At what biaxial strain in the (001) plane does the mean nearest-neighbour distance of Hf3Ta2NbC6 (C2/m) come to 2.248 Å, within 0.002 Å? The runs below, done with PBE in VASP, answer this. Keep in mind that we can run it at -2, -1, 0, +1 and +2 %, and at no other setting.

The first run was at -2 %, with a result of 2.240 Å. The value so far is too low. Since stretching a crystal usually moves its atoms apart, the next setting belongs on the side that corrects this, so I tried -1 %, which gives 2.249 Å. That meets the target within the tolerance, so there was no need to go further. In all, the search used two runs. Interpolating between the runs, exactly 2.248 Å would be reached at about -1.11 %.